## Which of the crystals of space group P6_3/mmc meets a target formation energy?

Which of 13 crystals of space group P6_3/mmc has a formation energy of −1.29 eV/atom, within 0.09 eV/atom? To answer this, the formation energy is calculated candidate by candidate at the MACE-MPA-0+D3(BJ) level using MACE 0.3.16.

The table below gives the volume per atom of each candidate, taken from previous calculations.

```
candidate  volume per atom (Å³)
BaH2                      16.58
ScHO2                     10.03
WSe2                      20.60
MoS2                      17.76
MoSe2                     20.37
KLiS2                     22.06
GaInO3                    11.80
InCuO2                    14.04
Na3Sb                     27.50
RbZnCl3                   25.57
CsBr                      58.67
LiNbO2                     9.85
YAlO3                     11.85
```

Previous results for crystals of space group P6_3/mmc reveal a positive correlation: those with a larger volume per atom mostly exhibit a higher formation energy. This informs the order of evaluation.

For the first candidate, KLiS2, the calculated formation energy is −0.88 eV/atom. Since the result lies above the target, the next candidate should have a smaller volume per atom. The choice is BaH2 (16.58 Å³), giving −0.62 eV/atom. Contrary to expectation, BaH2 takes the result further from the target. The volume per atom is thus not all that matters, and the search proceeds. Since the result lies above the target, the next candidate should have a smaller volume per atom. The choice is LiNbO2 (9.85 Å³), giving −2.48 eV/atom. A straight line through the last two results places the target at a volume per atom of about 14.16 Å³. Of the remaining candidates, InCuO2 (14.04 Å³) comes closest and gives −1.27 eV/atom. The target is reproduced within the tolerance, and this crystal is accordingly selected.